Finding the pressure at which KMgF3 (cubic perovskite) reaches a given density

In this exercise we look for the pressure at which KMgF3 (cubic perovskite) has a density of 3.491 g/cm³, within 0.020 g/cm³. The calculations are done with PBEsol in VASP 6.6.1. In this exercise the calculations can be carried out only at the settings 0, 3, 6 and 9 GPa, so the answer must be chosen from among these values.

The first run, at 0 GPa, gives 3.160 g/cm³. So far the value is too low. Since pressure raises the density, the next setting should lie on the side that corrects this, and we therefore try 6 GPa, which gives 3.386 g/cm³. From a linear estimate through the last two runs, the target should lie near 8.8 GPa. The closest setting on offer is 9 GPa, which gives 3.482 g/cm³. That is close enough to 3.491 g/cm³ to meet the tolerance, and the search is therefore finished.